The static permittivity of WTeS (R3m) as a function of pressure

The question is at which pressure the static permittivity of WTeS (R3m) reaches 17.4, within 0.1. Calculations with PBE+D3(BJ) in VASP answer it. Calculations are available only at 0, 1, 2 and 4 GPa, so the answer must be chosen from these settings.

The search begins at 0 GPa with a value of 15.9.
The value from the first run, made at a limiting setting, falls below the target. The search therefore continues on the only side left, where 2 GPa gives 16.7.
A linear estimate from the last two results puts the target at about 3.8 GPa, so the run is made at 4 GPa, the closest setting available, and gives 17.4.
This agrees with the target of 17.4 within the tolerance, so the search ends after three runs.